**The Fermi velocity across crystals of two elements and the search for a desired value**

The question is which of 14 crystals of two elements has a Fermi velocity of 10.7 ×10⁵ m/s, to within 0.4 ×10⁵ m/s. The Fermi velocity is calculated for one candidate at a time with VASP 6.6.1 at the PBE level.

The table below lists the volume per atom of each candidate, taken from calculations carried out previously.

| candidate | volume per atom (Å³) |
|---|---|
| NaS (CsCl type) | 19.68 |
| AlRu (NiAs type) | 14.11 |
| Hf2Zn (I4/mmm) | 19.80 |
| SnSb (I4mm) | 31.07 |
| TiCu (WC type) | 14.53 |
| AlGa (P4/mmm) | 17.38 |
| ZrGa3 (I4/mmm) | 17.61 |
| NbMn (R-3m) | 14.91 |
| Co3Pd (R-3m) | 12.17 |
| Co3Ir (Cmmm) | 11.99 |
| Ni2Rh (CdI2 type) | 12.24 |
| Ta3Nb (Fm-3m) | 18.24 |
| Co3Ru (Cmmm) | 11.71 |
| MnSi (zinc blende) | 19.88 |

For crystals of two elements, previous results indicate that the Fermi velocity tends to be higher when the volume per atom is larger. This tendency informs which candidate is tried.

1. First in line is NaS, with a calculated Fermi velocity of 4.8 ×10⁵ m/s.
2. The value lies below the target, and SnSb, whose volume per atom of 31.07 Å³ is larger, is tried next. The result is 11.8 ×10⁵ m/s.
3. The next candidate, MnSi, has a smaller volume per atom, namely 19.88 Å³, since the last result was too high. Its value is 4.8 ×10⁵ m/s.

The results so far, read alongside the rule that has steered the search, suggest that the desired crystal should have a volume per atom between 19.88 Å³ and 31.07 Å³. No untried candidate lies in this interval, so the search ends here after three runs, the closest result having been 11.8 ×10⁵ m/s, for SnSb.